Among 14 films with (110) faces that contain tellurium, we look for a crystal whose work function equals 4.0 eV within 0.1 eV. Each candidate is calculated in turn with PBEsol in VASP.

Earlier calculations report the mean nearest-neighbour distance of all candidates, and the table below summarises these values.

```
candidate,crystal structure,film,mean nearest-neighbour distance (Å)
ReTeS(110),F-43m,8.8 Å,2.4226
LiGaCuPTe(110),–,"10 Å, Cu at the surface",2.4413
TaTe3Se(110),–,"9 Å, Se at the surface",2.7106
NaLiGaPTe(110),–,"10 Å, Na at the surface",2.5240
Eu2TeS(110),P4/mmm,9.1 Å,2.9359
LaTe(110),rock salt,13.6 Å,3.1438
Eu2TeSe(110),P4/mmm,6.2 Å,3.0026
In2HgTe3(110),–,"13 Å, Hg at the surface",2.9819
PtReTe2S2(110),Imm2,10.2 Å,2.4179
GaIn2Te3(110),–,"13 Å, Ga at the surface",2.9503
TaTe4(110),P4/mcc,18.4 Å,2.8456
LiGaAgPTe(110),–,"10 Å, Ag at the surface",2.5217
WSnTe2S2(110),Imm2,16.1 Å,2.5230
ReTe2(110),Pa-3,6.9 Å,2.5816
```

For films with (110) faces that contain tellurium, earlier results link a larger mean nearest-neighbour distance to a smaller work function in most cases, which directs the search. Starting with ReTe2(110), we find a work function of 4.5 eV. Since the result is too high, the next candidate has a larger mean nearest-neighbour distance. For TaTe3Se(110) (2.7106 Å), we obtain 4.2 eV. The straight line through the last two results meets the target at a mean nearest-neighbour distance of about 2.7966 Å, so TaTe4(110), with 2.8456 Å, comes next. It gives 4.1 eV. This crystal therefore matches the target of 4.0 eV, and the search stops after three runs.